This record covers a search among 13 crystals of three elements for a density of 6.282 g/cm³ within 0.200 g/cm³. The density of each candidate was calculated individually, using PBE+D3(BJ) in Quantum ESPRESSO. The mean atomic mass was known for each candidate in advance:

| candidate | structure | mean atomic mass (u) |
|---|---|---|
| AgBiCl4 | C2/m | 76.44 |
| BaBiO3 | C2/m | 78.86 |
| SnSeS | C2/m | 76.58 |
| MgSnS2 | I4mm | 51.78 |
| Al2SeS | P3m1 | 41.25 |
| SiSeS | P3m1 | 46.37 |
| GaAlSb2 | P-4m2 | 85.06 |
| AlClO | Pmmn | 26.14 |
| SbPO4 | P2_1/m | 36.12 |
| ZnCd3Se4 | I-42m | 89.81 |
| AlCuTe2 | Amm2 | 86.43 |
| La2SeS2 | P-3m1 | 84.18 |
| NaBiO2 | P4mm | 65.99 |

The choice was guided by earlier results for crystals of three elements, among which a higher mean atomic mass mostly went with a higher density.

Run one was done for GaAlSb2 and gave 4.885 g/cm³.

To bring the value up, a higher mean atomic mass was needed. ZnCd3Se4, at 89.81 u, was calculated and returned 6.375 g/cm³.

This crystal fulfilled the target, 6.282 g/cm³, and the search ended after two runs.